Here we search 13 crystals of space group F-43m for a band gap of 1.64 eV, to within 0.10 eV. Each candidate is calculated in turn with PBEsol, using CP2K. For the record, r2SCAN was used to relax the crystal structures before these values were calculated. Each candidate's mean atomic mass is already available. Here they are.

| candidate | mean atomic mass (u) |
|---|---|
| LiInAuSn | 109.36 |
| BaSrHfNbO6 | 59.23 |
| NaHfTiBiO6 | 55.43 |
| BaSrZrSnO6 | 53.09 |
| BaSrZrHfO6 | 59.07 |
| LaTiAlPbO6 | 51.70 |
| KBaNbSnO6 | 48.40 |
| ZrTiIrMo | 106.82 |
| KBaZrNbO6 | 45.66 |
| BaNaTiNbO6 | 39.71 |
| SrCaZrHfO6 | 49.34 |
| TiIrWMo | 129.97 |
| Ta4InTe4Se4 | 128.07 |

Earlier results for crystals of space group F-43m show that those with a higher mean atomic mass mostly have a smaller band gap, which helps guide the choice.

First up is LiInAuSn, which gives 0.00 eV.

That is too low, so a crystal with a lower mean atomic mass is next: BaSrHfNbO6, whose mean atomic mass is 59.23 u. It gives 0.00 eV.

Too low, so the next pick has a lower mean atomic mass. That is BaNaTiNbO6, at 39.71 u, and it comes out at 1.57 eV.

That matches 1.64 eV closely enough, so this crystal is the one.